### Adjusting the thickness of a film with (001) faces to reach a target surface energy in WGe2 (I4/mmm)

We look for the thickness of a film with (001) faces at which WGe2 (I4/mmm) has a surface energy of 1.468 J/m². A result within 0.005 J/m² of this counts as a match. All runs use PBE in VASP. Only the following settings are open to us for calculations: 4.1, 8.3, 12.4 and 16.6 Å. Any answer must come from one of these.

We begin at 4.1 Å. This first run gives 1.387 J/m². A value that is too low at an extreme setting narrows the search a good deal: only the settings on one side are left. Following this, we move on to 12.4 Å. The calculation gives 1.470 J/m². That result lies within the tolerance, and we can stop here. The search took two runs.